# Matching a net spin moment per atom specification within films with (10-10) faces

This memo reports a search among 12 films with (10-10) faces for one with a net spin moment per atom of 1.72 μB, to within 0.06 μB. Candidates are calculated one after another with PBEsol using VASP 6.6.1.

For each candidate, the mean nearest-neighbour distance is already known from earlier calculations:

```
candidate         crystal structure                    film  mean nearest-neighbour distance (Å)
MnPdGe(10-10)                 P-62m                  16.3 Å                                 2.53
NbFe2(10-10)               P6_3/mmc                   4.1 Å                                 2.43
Fe5Ge3Pb2(10-10)                  –  7 Å, Pb at the surface                                 2.45
Mn3FeTe4(10-10)               P-3m1                   3.5 Å                                 2.64
CoCu(10-10)                   P-3m1                   6.4 Å                                 2.41
FeCo(10-10)                    R-3m                   5.0 Å                                 2.39
CoPt(10-10)                    R-3m                   6.2 Å                                 2.47
Ni(10-10)                       hcp                  10.6 Å                                 2.41
NiCu(10-10)                    R-3m                   5.0 Å                                 2.40
MnBi(10-10)               NiAs type                  11.0 Å                                 2.77
FeSb(10-10)               NiAs type                  13.7 Å                                 2.51
Nb4V2C3(10-10)                    –   8 Å, V at the surface                                 2.10
```

Among films with (10-10) faces, a larger mean nearest-neighbour distance has mostly gone with a larger net spin moment per atom in earlier results, and the search uses this as a guide. The first candidate is CoCu(10-10), and its net spin moment per atom comes out as 0.83 μB. With the result too low, the search moves to Mn3FeTe4(10-10), whose mean nearest-neighbour distance is 2.64 Å, a larger value. It yields 1.73 μB. That matches the target of 1.72 μB, and the search ends after two runs.